Goal: find which of 12 films that contain zinc has a maximum atomic spin moment of 3.842 μB, within 0.100 μB. We calculate the maximum atomic spin moment one candidate at a time with PBEsol in Quantum ESPRESSO.

From earlier calculations we already know the density of states near the Fermi level for every candidate. Here they are:

```
candidate          crystal structure                     film  DOS within 0.2 eV of the Fermi level (states/eV per atom)
MnZn(110)                  CsCl type                    6.2 Å                                                        0.9
HfTiZn(001)                        –  11 Å, Hf at the surface                                                        0.8
Mn2ZnAl(110)                  P4/mmm                    7.7 Å                                                        0.9
MnZnO2(11-20)                  P-6m2                    7.1 Å                                                        0.1
ZnCo2Sn(110)                  P4/mmm                    4.3 Å                                                        1.3
CaMnZn2(100)                  P4/nmm                    6.1 Å                                                        1.0
Mn2ZnNi(110)                  P4/mmm                    6.1 Å                                                        0.6
Mg5Mn2Zn3O10(001)                  –  11 Å, Mn at the surface                                                        0.1
NbZn2Fe(110)                  P4/mmm                    3.9 Å                                                        0.6
ZnAlGa2Co4(110)                    –   8 Å, Zn at the surface                                                        0.9
MnZnSe2(10-10)                 P-3m1                   13.0 Å                                                        0.3
ZnCoSO(11-20)                   P3m1                    5.2 Å                                                        0.5
```

Earlier results for films that contain zinc show that those with a higher density of states near the Fermi level mostly have a smaller maximum atomic spin moment, which helps pick the next candidate.

ZnCoSO(11-20) goes first and gives 2.289 μB. That falls short. Trying a lower density of states near the Fermi level with MnZnO2(11-20) (0.1 states/eV per atom) gives 3.865 μB. That matches 3.842 μB within the tolerance, so this is our crystal.